Goal: one of 10 crystals of two elements with a density of 8.2 g/cm³, within 0.2 g/cm³. Candidates are calculated singly with PBE in GPAW 26.7.0. The table below lists the mean atomic mass of each candidate, which is already known.

| candidate | structure | mean atomic mass (u) |
|---|---|---|
| Ti8C5 | R-3m | 34 |
| Fe3Sb | Cu3Au type | 72 |
| InN | NiAs type | 64 |
| SrMg | P4/mmm | 56 |
| SiC | Iba2 | 20 |
| VGa2 | P6/mmm | 63 |
| AlAs | R-3m | 51 |
| ZrAu2 | I4/mmm | 162 |
| ZrCd2 | I4/mmm | 105 |
| NaO | P4_2/mmc | 19 |

Among crystals of two elements, a higher mean atomic mass has mostly gone with a higher density in earlier results, and this guides my choice.

I start with NaO, which gives 1.9 g/cm³. Below the target. A crystal with a higher mean atomic mass comes next, ZrCd2 with 105 u, giving 8.2 g/cm³. This crystal meets the target, and I end the search.